## Finding the strain along [11-20] under uniaxial stress that gives CoPd (WC type) a wanted Fermi velocity

Our aim is to tune the strain along [11-20] under uniaxial stress until the Fermi velocity of CoPd (WC type) equals 3.151 ×10⁵ m/s within 0.005 ×10⁵ m/s, with every step computed using LDA in FLEUR. It should be kept in mind that the geometries come from a prior relaxation with PBEsol. In answering it, we can draw only on calculations at -2.4, -1.2, 0, +1.2 and +2.4 %, the settings at which runs are possible.

A first calculation at 0 % returns 3.227 ×10⁵ m/s.

Because the value exceeds the target and one point alone does not reveal the trend, we add a run at +1.2 %, which yields 3.197 ×10⁵ m/s.

The linear estimate based on the two most recent runs is about +3.0 %. Since +2.4 % is the nearest setting available, we calculate there and find 3.154 ×10⁵ m/s.

This lies within the tolerance of the target, so the search ends here.